Problem: at which pressure does the band gap of AlAs (zinc blende) reach 1.36 eV, within 0.01 eV? Calculations with PBEsol in SIESTA answer this. The set of settings for which results can be obtained is limited to 0, 1.5, 3, 4.5 and 6 GPa.

First run: 1.5 GPa, result 1.40 eV. Too high, direction unknown. Second run at 3 GPa: 1.36 eV. The deviation from the target 1.36 eV is within the tolerance. The search ends here.